The question is at which strain along [0001] under uniaxial stress the band gap of LaYAl2O6 (R32) reaches 4.466 eV, within 0.004 eV. Calculations with PBEsol in VASP 6.6.1 answer it. The available runs are limited to -3, -2, -1 and 0 %.

A first run is made at 0 %. The result is 4.522 eV.

Too high a result at the end of the range leaves only one direction open. The first run gave such a result. The next run therefore uses -1 %. It yields 4.495 eV.

By a linear estimate from the last two runs, the target lies at about -2.1 %. The next run is at -2 %, the closest setting. It gives 4.467 eV.

This lies close enough to the target of 4.466 eV. The search stops after three runs.